At which biaxial strain in the (11-20) plane does the band gap of AlGaInN3 (P3m1) reach 1.238 eV, within 0.010 eV? Calculations with PBE in Quantum ESPRESSO answer this. The calculations can be done at -1.5, -0.75, 0, +0.75 and +1.5 % only.

At 0 %, the first run yields 1.268 eV. The result exceeds the target. We need a second point to find the direction. At −1.5 % we get 1.292 eV. The last two runs suggest, on a straight line, about +1.88 %. So the next run is at +1.5 %, the nearest setting. It gives 1.105 eV. The results at 0 % and +1.5 % lie on either side of the target. The next setting, +0.75 %, lies between them. It gives 1.193 eV. No setting meets the target of 1.238 eV. It falls between the results for 0 % and +0.75 %, which are neighbours. Both miss the tolerance. 0 % comes closest, at 1.268 eV. Linear interpolation places the target near +0.30 %.